Which of the crystals of four elements had the minimum direct gap we wanted

The question was which of 11 crystals of four elements had a minimum direct gap of 0.383 eV, within 0.060 eV. We calculated the minimum direct gap one candidate at a time, with LDA in CP2K. The structures we used had already been relaxed with rev-vdW-DF2, a different method from the one used here. The table below gave the mean atomic mass of each candidate, known before the search started.

| candidate | structure | mean atomic mass (u) |
|---|---|---|
| GeBi3SbTe7 | P3m1 | 142.9 |
| Ge4SnTe2S3 | R3m | 76.1 |
| ZnGeSn2O4 | P4mm | 54.9 |
| Al2GaBN4 | Pmm2 | 23.8 |
| Mg2CdPbO4 | P4mm | 54.0 |
| AlB5P2N4 | Cm | 16.6 |
| YAlB2N4 | P3m1 | 24.2 |
| Mg2GeSnO4 | Cm | 38.0 |
| Ge8TeSe4S3 | Pm | 70.0 |
| Mg2CdSnO4 | P4mm | 43.0 |
| MgZnSn2O4 | P4mm | 48.9 |

We relied on a trend from earlier results for crystals of four elements: a higher mean atomic mass mostly came with a smaller minimum direct gap.

The search began with YAlB2N4, at 0.878 eV. Since the result was above the target, we moved to a higher mean atomic mass and took Mg2CdPbO4 (54.0 u), which gave 0.928 eV. This time the rule of thumb failed. Mg2CdPbO4 took us further from the target, so the mean atomic mass was not all that counted. We kept going. To bring the value down, the next pick had a higher mean atomic mass. It was Ge4SnTe2S3, whose mean atomic mass was 76.1 u, and the result was 0.421 eV. So this crystal was the one, and the search ended.